# Crystals that contain indium: search for a prescribed band gap

Calculations with AK13 in VASP are carried out on 12 crystals that contain indium, one at a time, to find one with a band gap of 0.39 eV, within 0.07 eV. All calculations were performed on structures that had been relaxed beforehand with r2SCAN. The table below gives the known mean atomic mass of every candidate.

```json
[
  {"candidate": "GaIn3N4", "structure": "Cm", "mean atomic mass (u)": 58.78},
  {"candidate": "AlGaIn2P4", "structure": "R3m", "mean atomic mass (u)": 56.28},
  {"candidate": "AlGa3InP5", "structure": "R3m", "mean atomic mass (u)": 50.58},
  {"candidate": "AlGaIn2Sb4", "structure": "R3m", "mean atomic mass (u)": 101.67},
  {"candidate": "InS", "structure": "Pnnm", "mean atomic mass (u)": 73.44},
  {"candidate": "InSb", "structure": "zinc blende", "mean atomic mass (u)": 118.29},
  {"candidate": "InTe", "structure": "Immm", "mean atomic mass (u)": 121.21},
  {"candidate": "AlGa3InSb5", "structure": "R3m", "mean atomic mass (u)": 95.98},
  {"candidate": "Sc2InN3", "structure": "P-3m1", "mean atomic mass (u)": 41.13},
  {"candidate": "AlGa3InAs5", "structure": "R3m", "mean atomic mass (u)": 72.56},
  {"candidate": "CuInS2", "structure": "P1", "mean atomic mass (u)": 60.62},
  {"candidate": "InP", "structure": "P4_2/mnm", "mean atomic mass (u)": 72.90}
]
```

For crystals that contain indium, previous results indicate that the band gap is mostly smaller where the mean atomic mass is higher. The next candidate is chosen on this basis.

The first calculation is carried out for Sc2InN3 and yields a band gap of 1.66 eV.

As the result is too high, a candidate with a higher mean atomic mass is taken next. For InS (73.44 u), the calculation gives 2.22 eV.

The calculation for InS moves the result away from the target. Since this contradicts the rule of thumb, the mean atomic mass cannot be the only relevant factor. The search proceeds with the remaining candidates. Since the result exceeds the target, the next candidate should have a higher mean atomic mass. InTe, at 121.21 u, is selected and yields 0.00 eV.

On a linear estimate from the last two results, the target corresponds to a mean atomic mass of about 112.82 u. The candidate nearest to this is InSb, at 118.29 u, and the calculation gives 0.29 eV.

Since the result falls short of the target, the next candidate should have a lower mean atomic mass. AlGaIn2Sb4, at 101.67 u, is selected and yields 0.35 eV.

The value agrees with the target of 0.39 eV within the tolerance, so this crystal is the one being looked for.